Which share of In replaced by Al brings the lattice parameter b of In4SbAs2P (Cmmm) to 10.8152 Å? We accept anything within 0.0400 Å. To find out, we run PET-OMat-S in UPET 0.3.1. There are runs at 0, 25, 50, 75 and 100 %. Those are the only settings we can use.

The search begins at 0 %, which gives 11.5730 Å. With the extreme setting yielding an excessive value in the first run, the remaining candidates all lie on a single side. The subsequent calculation at 25 % returns 11.4043 Å. Still short of the target, though moving the right way. At 50 % we get 11.1565 Å. From a straight line through the last two runs, the target sits at roughly 84 %. Running at 75 %, the closest option, gives 10.8240 Å. This meets the target 10.8152 Å within the tolerance. No more runs are needed.